We seek the biaxial strain in the (0001) plane that brings the minimum direct gap of HfSnO4 (P-3m1) to 1.96 eV, within 0.04 eV, using PBE calculations in FLEUR. Before these calculations, the structures had been relaxed with PBE+D3(BJ). Runs can be made only at -2, -1, 0, +1 and +2 %.

First result, at 0 %, is 2.34 eV.

Above the target, with no direction known from a single run. Run 2, at −2 %: 2.70 eV.

The last two runs, joined by a straight line, put the target near +2.1 %. Run at +2 %, the closest available: 1.98 eV.

This is close enough to the target, and the search ends here after three runs.

Table of runs, in the order performed:

```
strain (%)  minimum direct gap (eV)
0                              2.34
−2                             2.70
2                              1.98
```